Al4SbAs2P (I-4): finding the biaxial strain in the (001) plane that gives the wanted minimum direct gap

Here we look for a biaxial strain in the (001) plane that brings the minimum direct gap of Al4SbAs2P (I-4) to 0.917 eV. The tolerance is 0.009 eV. The runs use PBE+D3(BJ) in ABINIT. We did not relax the structures with the same method. That step was done with PBEsol. Keep the available settings in mind. They are 0, +0.8, +1.6 and +2.4 %, and nothing in between.

At +1.6 %, the first run gives 0.992 eV. This is above the target. One point alone shows no direction, so we add a run at +2.4 %. It gives 0.913 eV. This is close enough to the target of 0.917 eV, and we stop after two runs.